Pressure and the minimum direct gap of Al2GaInN4 (P-42m)

The task is to find the pressure that brings the minimum direct gap of Al2GaInN4 (P-42m) to 1.99 eV. A deviation of up to 0.02 eV is accepted. We use PBE in Elk 10.4.9. The available settings are 0, 2.5, 5 and 7.5 GPa. No others can be used.

The search begins at 0 GPa, with a result of 1.78 eV. The search started from an extreme setting. That run gave a value that was too low. All remaining settings therefore lie on one side. The next choice was 5 GPa, which gave 1.94 eV. A linear estimate from the last two runs points to about 6.6 GPa. We run the closest setting, 7.5 GPa, and get 2.02 eV. Between the neighbouring settings 5 GPa and 7.5 GPa, the result passes the target of 1.99 eV. Neither result is within the tolerance. The closest value is 2.02 eV, from 7.5 GPa. A straight line between the two points meets the target at about 6.6 GPa.